A volume per atom of 12.153 Å³, within 0.030 Å³, is targeted for Cu3Pt (Cu3Au type) by varying the pressure. All runs were made in VASP 6.6.1 with PBEsol. Calculations can be carried out at 0, 3, 6, 9 and 12 GPa only.

Starting at 0 GPa, the result is 12.351 Å³. The value so far is too high. Since pressure lowers the volume per atom, the next run uses 6 GPa, which gives 12.006 Å³.

From a straight line through the two most recent results, the target should be met near 3.4 GPa. The run was made at 3 GPa, the nearest possible setting, giving 12.171 Å³. This falls within the tolerance, so the search is complete after three runs.